**Which of the crystals that contain antimony has the wanted minimum direct gap**

The target is a minimum direct gap of 1.353 eV, within 0.100 eV. The candidates are 15 crystals that contain antimony. They are calculated one after the other with PBE in CP2K. Before these calculations, the structures had been relaxed with PBEsol.

The following table gives the mean atomic mass, known in advance, for all candidates:

```
candidate    structure  mean atomic mass (u)
Li2NbSbO6           R3                    32
Sr2GaSbO6         I4/m                    46
Al4SbAs3            Cm                    57
Al2InSb3            Cm                    89
TaNbSb2O10          Pm                    48
AlB2Sb3          I-4m2                    69
Ga5SbAs2P2       I-4m2                    68
Ca4SbAsO          I4mm                    53
AlGaSbP             Pm                    62
Ca2ScSbO6         I4/m                    34
Al2In3SbAs4         Cm                    82
Al2SbAs           P3m1                    63
Al2GaSb3          P3m1                    81
Al2GaSb3            Cm                    81
Sr2GaSbO6       P4/mbm                    46
```

Earlier work on crystals that contain antimony links mean atomic mass to minimum direct gap. A higher mean atomic mass mostly comes with a smaller minimum direct gap. The choice of candidates follows this.

We start with Al2GaSb3 (P3m1), which gives 0.571 eV. This is too low. The next candidate should have a lower mean atomic mass. Ga5SbAs2P2, at 68 u, gives 0.507 eV. Ga5SbAs2P2 does not follow the rule of thumb. Its result lies further from the target. The mean atomic mass is clearly not the only factor, and the search goes on. Since the result is too low, the next choice is Ca4SbAsO, with a lower mean atomic mass of 53 u. The calculation gives 1.347 eV. This crystal meets the target. No further candidates are needed.